**A search among crystals that contain indium for a prescribed shear modulus**

The target is a shear modulus of 40.0 GPa, within 1.0 GPa, among 13 crystals that contain indium. The shear modulus is obtained for one candidate at a time from MACE-MPA-0 calculations in MACE.

Values of the volume per atom, known from earlier calculations, are tabulated below for all candidates.

| candidate | volume per atom (Å³) |
|---|---|
| ScZn3InO6 (R3m) | 12.918 |
| Al3GaIn2P6 (P31m) | 22.649 |
| NaIn2 (I4/mmm) | 26.947 |
| AlInCO (P6_3mc) | 13.031 |
| In2CdGeBi4 (I-42m) | 37.583 |
| Al3InAg2 (Fmm2) | 19.198 |
| AlIn4SbP4 (I-4) | 26.696 |
| Al3InSb4 (Pmm2) | 31.283 |
| AlGaInSb2As (Cm) | 29.675 |
| GaIn2Cu3O6 (P-3m1) | 13.404 |
| InNi (CsCl type) | 15.601 |
| InAu2Sn2Pb (R3m) | 26.633 |
| In5As4P (Cm) | 29.017 |

Earlier results for crystals that contain indium show that those with a larger volume per atom mostly have a lower shear modulus. This guides the choice of candidates.

1. The search begins with AlGaInSb2As, which gives 24.5 GPa.
2. Since the value is too low, a candidate with a smaller volume per atom follows, namely Al3GaIn2P6 with 22.649 Å³. The calculation gives 38.6 GPa.
3. A straight line through the last two results puts the target at a volume per atom of about 21.951 Å³. Of those left, Al3InAg2 comes nearest (19.198 Å³), and it gives 13.0 GPa.
4. For Al3InAg2, the result deviates further from the target, which the rule of thumb does not predict. Factors other than the volume per atom evidently contribute, and the search continues. Since the value is too low, a candidate with a smaller volume per atom follows, namely ScZn3InO6 with 12.918 Å³. The calculation gives 46.2 GPa.
5. A straight line through the last two results puts the target at a volume per atom of about 14.091 Å³. Of the remaining candidates, GaIn2Cu3O6 comes nearest (13.404 Å³), and it gives 39.6 GPa.

The result matches the target of 40.0 GPa, so this is the crystal that was looked for.